Picking one of the crystals of space group I-4 that contain selenium by its band gap

We search 11 crystals of space group I-4 that contain selenium for one with a band gap of 1.5 eV, give or take 0.1 eV, running r2SCAN in GPAW for one candidate at a time. We take structures that were relaxed beforehand with PBEsol, not with the method of these calculations. We already have the mean atomic mass of each candidate, listed here:

```
candidate   mean atomic mass (u)
Au2GePbSe4                123.71
LiIn2AgSe4                 82.54
Al2CdSe4                   68.89
HgAl2Se4                   81.49
In2HgSe4                  106.59
ZnIn2Se4                   87.27
Cd4HgSe5                  104.51
Al2CuAgSe4                 67.66
CaIn2Se4                   83.66
BPSe4                      59.61
LiIn2AuSe4                 93.68
```

Among crystals of space group I-4 that contain selenium, a higher mean atomic mass mostly goes with a smaller band gap, according to earlier results. The search uses this to pick candidates.

1. We start with HgAl2Se4 and get 2.0 eV.
2. Too high. We pick LiIn2AuSe4 with a higher mean atomic mass of 93.68 u and obtain 0.7 eV.
3. From the last two results, a straight line places the target at a mean atomic mass of about 86.18 u. ZnIn2Se4, with 87.27 u, lies closest and yields 1.5 eV.

The result meets the target of 1.5 eV, so this crystal is the answer.